We had 9 crystals that contain sulfur and wanted one with a density of 3.95 g/cm³, give or take 0.20 g/cm³. Each candidate took its own PET-OMAD-S+D3(BJ) calculation in UPET, one after the other. We already had the mean atomic mass for each candidate, as the table below shows.

```
candidate	structure	mean atomic mass (u)
Mg2SeS	Ima2	39.91
Mg2ZnCdS4	P3m1	44.33
Mo4Te2Se5S	Pm	88.83
Zn2Cd4Se3S3	P3m1	76.12
BiSbTe2S	R3m	123.60
Zn2Cd2TeS3	P3m1	72.42
ZnGa2S4	I-4	47.58
Be2SeS	I-42d	32.26
Cs2HfS3	P2_1/m	90.08
```

For crystals that contain sulfur, earlier results suggested that when the mean atomic mass was higher, the density was mostly higher too. That steered the choice.

1. First up was Zn2Cd2TeS3. Its density was 5.20 g/cm³.
2. It was too high, so we went for a crystal with a lower mean atomic mass. That was ZnGa2S4, at 47.58 u, and it came out at 4.04 g/cm³.

So this crystal was the one, and the search ended.